# Finding the share of Hg replaced by Mg that gives HgTe (zinc blende) a chosen transverse speed of sound

This example asks at which share of Hg replaced by Mg the transverse speed of sound of HgTe (zinc blende) equals 1.531 km/s, to within 0.030 km/s. We answer it by calculations in VASP with r2SCAN. Calculations are available only at the following settings: 0, 25, 50, 75 and 100 %.

The first run, at 75 %, gives 1.693 km/s.

The value is too high. Since one run cannot tell us in which direction to move, we try a second setting, 25 %, and obtain 1.429 km/s.

If we draw a straight line through the last two results, it meets the target near 44 %. We run at 50 %, the closest setting available, and obtain 1.540 km/s.

With this, the target of 1.531 km/s is met within the tolerance, and the search is complete.